The biaxial strain in the (11-20) plane at which MgAl2C2 (P-3m1) reaches a target volume per atom

The question here is which biaxial strain in the (11-20) plane sets the volume per atom of MgAl2C2 (P-3m1) to 11.28 Å³, within 0.02 Å³, and we answer it with PBEsol calculations in ABINIT 10.8.3. Only the settings -2.4, -1.6, -0.8 and 0 % are open to calculation.

The search begins at -2.4 %, where the result is 11.01 Å³. So far the result is too low, and stretching a crystal usually gives it more volume. The search therefore continues with -1.6 % and obtains 11.14 Å³.

The last two runs, joined by a straight line, point to about -0.74 %. At -0.8 %, the nearest available setting, the result is 11.29 Å³. The result meets the target within the tolerance, and the search stops after three runs.

The table below lists every run described above in the order in which it was made.

| strain (%) | volume per atom (Å³) |
|---|---|
| -2.4 | 11.01 |
| -1.6 | 11.14 |
| -0.8 | 11.29 |